The question was which of 14 films that contain silicon had an electron affinity of 2.452 eV, within 0.100 eV. The electron affinity was calculated for one candidate at a time with PBEsol in Quantum ESPRESSO. These calculations were based on structures that had earlier been relaxed with PBE. The table below lists the band gap of the candidates, as obtained in earlier calculations.

| candidate | crystal structure | film | band gap (eV) |
|---|---|---|---|
| GeSiC2(110) | I-42d | 11.1 Å, H-capped | 1.94 |
| SiC(110) | zinc blende | 10.8 Å, H-capped | 1.70 |
| ZrSiC2(11-20) | R3m | 9.9 Å | 0.75 |
| SiGe(11-20) | wurtzite | 11.9 Å, H-capped | 1.09 |
| Y2Si2O7(110) | C2/m | 16.3 Å | 4.21 |
| Si3Sn(11-20) | R3m | 8.1 Å, H-capped | 1.09 |
| Si3S2O4(100) | – | 8 Å, S at the surface | 4.46 |
| MgSiO3(10-11) | R-3 | 7.9 Å | 3.16 |
| Si3Se2O4(100) | – | 8 Å, Se at the surface | 3.41 |
| LaNbSi2O8(100) | I-4m2 | 10.4 Å | 2.38 |
| Si2Ge3O10(001) | – | 7 Å, Si at the surface | 0.56 |
| SiGeO4(010) | P2_1/c | 4.4 Å | 3.03 |
| HfSiO4(001) | P2_1/c | 7.5 Å | 3.21 |
| Si3GeO8(100) | Cmmm | 9.1 Å | 2.87 |

Among films that contain silicon, earlier results had shown that a larger band gap was mostly accompanied by a smaller electron affinity. I used this to choose the next candidate.

First, ZrSiC2(11-20) was calculated, with a result of 2.915 eV.

The result was too high. A candidate with a larger band gap was therefore chosen, SiGe(11-20) at 1.09 eV, and it gave 3.387 eV.

Against the rule of thumb, the result for SiGe(11-20) lay further from the target than before. The band gap therefore did not account for everything, and the search proceeded. Since the result was too high, the next candidate was chosen with a larger band gap. This was GeSiC2(110) (1.94 eV), which gave 2.840 eV.

A linear estimate from the last two results put the target near a band gap of 2.54 eV. The closest remaining candidate was LaNbSi2O8(100) (2.38 eV), which gave 4.569 eV.

With LaNbSi2O8(100), the value moved further from the target, against expectation. This indicated that other factors besides the band gap played a part, and the search continued. As the result lay above the target, Y2Si2O7(110) was taken next for its larger band gap of 4.21 eV, and it gave 2.144 eV.

As the result lay below the target, Si3Se2O4(100) was taken next for its smaller band gap of 3.41 eV, and it gave 2.384 eV.

This was the crystal that had been sought, and the search ended there.